The target for GaIn3Te4 (P3m1) is a mean nearest-neighbour distance of 2.742 Å, within 0.001 Å. The setting to find is the biaxial strain in the (0001) plane, and r2SCAN+D3(BJ) calculations in VASP are used for it. Keep in mind that runs are restricted to -3, -2, -1 and 0 %.

The first run, at 0 %, gives 2.749 Å. We are too high at the moment. Since stretching a crystal usually moves its atoms apart, −2 % is the sensible next step. It comes out at 2.736 Å.

Drawing a straight line through the last two results gives roughly −1.1 %. The nearest setting we can use is −1 %, and it gives 2.743 Å. That is within the tolerance, so the search stops here.